The task is to find one of 13 crystals that contain oxygen whose band gap is 0.91 eV, within 0.10 eV. The band gap is obtained from calculations with PBE in VASP 6.6.1, made for a single candidate at a time.

The table below gives the formation energy of every candidate, taken from earlier calculations.

```
candidate    structure  formation energy (eV/atom)
Hf5SN5O             Cm                     -1.8198
HfTi2SnO8         P3m1                     -2.6760
LaYCr2O6        P4/mmm                     -2.6307
Ca2NbAlO6       P4/mmm                     -2.9439
Sc2CrFeO6           R3                     -2.5581
LaFe2BiO6           R3                     -1.8253
KScZr2O6          Amm2                     -3.0563
SiGe3O8           Cmmm                     -1.8482
Si2SnCO8            C2                     -1.9011
KHf2BiO6          Amm2                     -2.7083
Ba7CaPb8O24      Pm-3m                     -1.6363
LaScTa2O8          I-4                     -3.1418
VO2               Pnma                     -2.3996
```

Earlier results for crystals that contain oxygen show that those with a higher formation energy mostly have a smaller band gap. This guides the choice among the candidates.

For the first candidate, Hf5SN5O, the band gap is found to be 0.00 eV.

Since the result falls short of the target, we turn to a lower formation energy and take Si2SnCO8, with -1.9011 eV/atom, which gives 2.92 eV.

As the last result is too high, we move to LaFe2BiO6, whose formation energy is higher at -1.8253 eV/atom, and obtain 0.84 eV.

The calculation for LaFe2BiO6 gives 0.84 eV, which meets the target, so LaFe2BiO6 is the crystal sought.